**Finding the biaxial strain in the (010) plane that gives Zn6WMoN8 (Pm) a chosen density**

For Zn6WMoN8 (Pm), I searched for the biaxial strain in the (010) plane that gives a density of 6.754 g/cm³ within 0.005 g/cm³, using calculations with PBEsol in VASP. My calculations are limited to the settings 0, +0.5, +1 and +1.5 %.

For a starting point I chose +0.5 %. This gave 6.716 g/cm³. The value so far was too low. Since stretching a crystal usually lowers its density, I moved to 0 %, which gave 6.752 g/cm³. The result is within the tolerance, which ended the search after two runs.